The target is a mean nearest-neighbour distance of 2.373 Å for SiGe (zinc blende), within 0.003 Å. The setting to vary is the pressure. Each run uses PBEsol in Quantum ESPRESSO 7.5. We can run the calculation at 0, 1.5, 3, 4.5 and 6 GPa only.

We begin at 0 GPa and get 2.398 Å. The result is too high. Recall that pressure usually brings the atoms closer together. We therefore try 3 GPa and get 2.371 Å. This is within the tolerance. The search ends. By interpolation, the exact value of 2.373 Å lies at about 2.78 GPa.